Search over pressure for Sc2O3 (R-3c), target static permittivity 19.44 within 0.10, using PBEsol in VASP. Runs are possible only at 0, 2, 4 and 6 GPa.

Start at 0 GPa, giving 20.39. Value too high at the extreme setting of the first run. That leaves settings on one side only. Next: 2 GPa, giving 19.69.

Moving further the same way, to 4 GPa: 19.08. No setting meets the target. The target of 19.44 lies between the results for 2 GPa and 4 GPa, but neither is within tolerance. Closest is 2 GPa, with 19.69. A straight line between the two results reaches the target at about 2.8 GPa.

Below is every run from this text, in run order.

```
pressure (GPa)	static relative permittivity
0	20.39
2	19.69
4	19.08
```